Selecting among point defects in crystals that contain boron by their substitution energies

I ask which of 14 point defects in crystals that contain boron has a substitution energy of 1.69 eV, within 0.20 eV, and calculate the substitution energy one candidate at a time with PBEsol in the unnamed code.

The change in volume per atom of each candidate is known from earlier calculations and is listed in the table below.

| candidate | crystal structure | defect | change in volume (%) |
|---|---|---|---|
| NiB | Cmcm | Ag-doped, cell of 24 atoms | 3.88 |
| TiB2 | P6/mmm | V-doped, cell of 24 atoms | −1.14 |
| FeCoB | Fmmm | Cu-doped, cell of 36 atoms | 0.17 |
| MnB2 | P6/mmm | Cd-doped, cell of 24 atoms | 6.47 |
| LuOs3B2 | P6/mmm | Pt-doped, cell of 36 atoms | 0.27 |
| W2B | I4/mcm | Al-doped, cell of 24 atoms | 2.93 |
| GaBO3 | R-3c | Sn-doped, cell of 40 atoms | 4.17 |
| FeNi3B4 | Pm | Co-doped, cell of 32 atoms | −0.10 |
| Mn2AlB2 | Cmmm | Fe-doped, cell of 25 atoms | 0.34 |
| ThIr3B2 | P6/mmm | Pd-doped, cell of 36 atoms | 0.10 |
| NbB | Cmcm | N-doped, cell of 28 atoms | 0.78 |
| WB3 | R-3m | P-doped, cell of 32 atoms | 2.57 |
| ThNi2B2C | I4/mmm | Cu-doped, cell of 30 atoms | 0.57 |
| LaCd2Ru2B | P4/mmm | Ir-doped, cell of 24 atoms | 0.05 |

In earlier results for point defects in crystals that contain boron, candidates with a larger change in volume per atom mostly showed a higher substitution energy. I choose the next candidate accordingly.

The first candidate is Fe-doped Mn2AlB2, for which I obtain 0.23 eV.

Since the value is too low, the next candidate should have a larger change in volume per atom. I take P-doped WB3 (2.57 %), which yields 2.49 eV.

With the result above the target, I move to N-doped NbB, whose change in volume per atom of 0.78 % is smaller. The calculation gives 1.66 eV.

This crystal matches the target of 1.69 eV within the tolerance, so it is the one I was looking for. The search took three runs.